# Finding a crystal with a given minimum direct gap among crystals of four elements

We seek, among 12 crystals of four elements, a crystal with a minimum direct gap of 3.231 eV. A deviation of 0.090 eV is accepted. Each candidate is calculated separately with PBEsol, using the unnamed plane-wave code.

We begin with known results. Earlier calculations provide the formation energy of each candidate, as listed below.

```
candidate	structure	formation energy (eV/atom)
Ba2Zr3PbO9	P4/mmm	-3.08
ScAlGa2O6	P1	-2.58
Be2SiSnP4	I-4	-0.30
Na2AlGaS4	I-4	-1.10
Sr4GeSnO8	C2/m	-2.51
Be4HgSe4S	Imm2	-0.67
La2ScAlO6	P2_1/c	-3.49
CsRbPb2I6	Pmn2_1	-1.20
LiGaSeS	I2_12_12_1	-0.97
NaMgAlSe3	C2/c	-0.87
AlGa2In2N5	I-4m2	-0.47
ZrSiGe2O6	Pmm2	-2.11
```

Earlier results for crystals of four elements show a pattern. Those with a higher formation energy mostly have a smaller minimum direct gap. This guides the choice of candidates.

A first calculation, for LiGaSeS, gives a minimum direct gap of 2.542 eV.

This is too low. The next candidate should have a lower formation energy. We take CsRbPb2I6, with a formation energy of -1.20 eV/atom. It gives 2.394 eV.

The rule of thumb fails for CsRbPb2I6. Its result lies further from the target. So the formation energy is only a partial guide, and the search continues. As the result lies below the target, the next choice is ZrSiGe2O6, with a lower formation energy of -2.11 eV/atom. It gives 2.251 eV.

Contrary to the guide, ZrSiGe2O6 took us further from the target. Evidently the formation energy does not decide everything. We go on. Since the value falls short of the target, Ba2Zr3PbO9 is chosen next for its lower formation energy of -3.08 eV/atom. Result: 3.365 eV.

A linear estimate from the last two results points to a formation energy near -2.96 eV/atom. The closest candidate left is ScAlGa2O6, with -2.58 eV/atom. Its value is 3.226 eV.

This is the crystal we were looking for.